**Finding the share of Sb replaced by As that gives ScSbTeSe2 (R3m) a chosen band gap**

Calculations with PBE in Quantum ESPRESSO seek the share of Sb replaced by As at which the band gap of ScSbTeSe2 (R3m) equals 0.339 eV, within 0.006 eV. Structure relaxation was done earlier, with r2SCAN+D3(BJ). Calculations are available only at 0, 25, 50, 75 and 100 %.

A first calculation at 25 % yields 0.490 eV. This exceeds the target. A second run is needed to find the direction. At 50 %, the value is 0.391 eV. The last step went the right way but not far enough. The next run is at 100 %, further on. It gives 0.339 eV. This is close enough to the target. The search took three runs in all.

Each run described above is listed below. The rows follow the order of the runs.

| share replaced (%) | band gap (eV) |
|---|---|
| 25 | 0.490 |
| 50 | 0.391 |
| 100 | 0.339 |